Calculations with r2SCAN+rVV10 in the unnamed code are used to identify which of 9 crystals that contain magnesium reaches a band gap of 1.71 eV, within 0.06 eV, by taking the candidates one at a time. It should be kept in mind that the geometries come from a prior relaxation with PBE. We already have the mean atomic mass for all candidates, and it is listed below.

```
candidate         mean atomic mass (u)
MgSnBi2O6 (Cm)                   65.70
MgZn2O3 (P2_1/m)                 33.84
MgMnF4 (P4/mmm)                  25.87
MgZnO2 (P3m1)                    30.42
MgZn2O3 (P-3m1)                  33.84
Mg3CdGe4O8 (Pm)                  37.74
MgZn2O3 (P2/m)                   33.84
MgBe3O4 (Amm2)                   14.42
MgCdTe2 (R3m)                    97.98
```

For crystals that contain magnesium, earlier results suggest that the mean atomic mass and the band gap tend to move in opposite directions: a higher mean atomic mass mostly comes with a smaller band gap. This guides the choice of candidates.

Our first calculation is for MgMnF4, and it returns a band gap of 3.32 eV. Because the last value is too high, the next candidate should have a higher mean atomic mass. MgSnBi2O6, at 65.70 u, is chosen and yields 3.15 eV. That result is too high, so a crystal with a higher mean atomic mass comes next: MgCdTe2, whose mean atomic mass is 97.98 u. It gives 1.71 eV. Because this result meets the target of 1.71 eV within the tolerance, this crystal is the one the search was after.